**Which of the crystals that contain iron reaches the wanted density?**

This report follows a search among 13 crystals that contain iron. The target is a density of 6.55 g/cm³ within 0.20 g/cm³, and we calculate each candidate with MACE-MPA-0 in MACE 0.3.16.

We already know the mean atomic mass of all candidates, as the following table shows.

| candidate | mean atomic mass (u) |
|---|---|
| Fe3ReN (Pm-3m) | 73.6 |
| Al2Ga3Fe5 (C2/m) | 54.2 |
| FeTe2 (Pa-3) | 103.7 |
| MgFeCo2 (P4/mmm) | 49.5 |
| FeCoMo4B4 (P4/m) | 54.2 |
| Fe2Ni9Pt (P4/mmm) | 69.6 |
| FeCo3S8 (R-3) | 40.8 |
| Fe2Ru (Fmmm) | 70.9 |
| V6FeAu (Pm-3) | 69.8 |
| FeS2 (Pa-3) | 40.0 |
| Fe2TeSeS2 (Pm) | 63.7 |
| Fe3Rh (Fm-3m) | 67.6 |
| FeCoSi4 (Imma) | 37.9 |

For crystals that contain iron, earlier results show that the density mostly rises with the mean atomic mass, with a higher mean atomic mass giving a higher density. This steers the search. The search begins with Fe3ReN. Its density is 11.52 g/cm³. The last value lies above the target, so the next candidate needs a lower mean atomic mass. We choose FeCoSi4 (37.9 u), which gives 4.83 g/cm³. By linear estimate from the last two results, the target lies near a mean atomic mass of 47.1 u. The closest remaining candidate, MgFeCo2 at 49.5 u, gives 6.46 g/cm³. This is the crystal in question, and the search ends after three runs.